# Looking through crystals of three elements for a crystal of the right Debye temperature

Here the search is over 10 crystals of three elements for a Debye temperature of 369.6 K, allowing 10.0 K. The calculations are done one at a time with SevenNet-l3i5 in SevenNet 0.13.0.

Here is the mean nearest-neighbour distance for each candidate, taken from earlier calculations:

| candidate | mean nearest-neighbour distance (Å) |
|---|---|
| Al4InSb5 (Cm) | 2.7117 |
| NbMoN2 (P3m1) | 2.1968 |
| Al7Co4Ni3 (P3m1) | 2.4407 |
| AlInS3 (P6_3/mmc) | 2.4449 |
| ZrGeO4 (Cmmm) | 1.9624 |
| MnFeCo6 (Fm-3m) | 2.4951 |
| CoIrMo (Imma) | 2.5380 |
| In3As2P (I-4m2) | 2.6380 |
| FeRhSi (P-62m) | 2.4362 |
| NbAsO5 (Cc) | 1.8135 |

In crystals of three elements, the mean nearest-neighbour distance and Debye temperature have tended to move in opposite directions in earlier results: a larger mean nearest-neighbour distance mostly means a lower Debye temperature. That guides the search.

Starting with In3As2P, the calculated Debye temperature is 240.2 K. That is too low, so the next candidate should have a smaller mean nearest-neighbour distance: FeRhSi, with 2.4362 Å. It gives 345.1 K. This is too low. Going to a smaller mean nearest-neighbour distance leads to NbMoN2, at 2.1968 Å, which gives 564.8 K. To sum up the three runs: the results and the search rule point to a mean nearest-neighbour distance somewhere between 2.1968 Å and 2.4362 Å for the crystal we want. Looking through the candidates not yet tried, none has a mean nearest-neighbour distance in that interval. The best result so far remains 345.1 K, for FeRhSi.